Adjusting strain along [001] under uniaxial stress to reach a target density for Pb3SeS2 (I4/mmm)

The aim is to find the strain along [001] under uniaxial stress at which the density of Pb3SeS2 (I4/mmm) reaches 7.858 g/cm³, within 0.007 g/cm³. This is determined with PET-OMAD-S calculations in UPET. Runs are available at 0, +0.5, +1 and +1.5 % and at no intermediate or further settings.

A first run at 0 % results in 7.943 g/cm³. It is known that stretching a crystal usually lowers its density. With the current value too high, this points to +1 % as the next setting. The run gave 7.877 g/cm³. The straight line through the two most recent results crosses the target at about +1.29 %. At +1.5 %, the nearest setting available, the result is 7.844 g/cm³. The target of 7.858 g/cm³ lies between the results for +1 % and +1.5 %, which are neighbouring settings, but neither result is within the tolerance. The closest is +1.5 %, with 7.844 g/cm³. A straight line between the two results reaches the target at about +1.29 %.